At which thickness of a hydrogen-capped film with (110) faces does the ionisation energy of SiC (zinc blende) reach 5.16 eV, within 0.01 eV? We answered this with calculations using PBE in Quantum ESPRESSO. Calculations are available only at 6.2, 9.2, 12.3 and 15.4 Å, so the answer is limited to these settings.

We started at 12.3 Å, which gives 5.07 eV. Since the value is too low and one run cannot tell which way to go, we checked 6.2 Å as well and found 5.16 eV. That is close enough to the target, 5.16 eV, and the search stops here after two runs.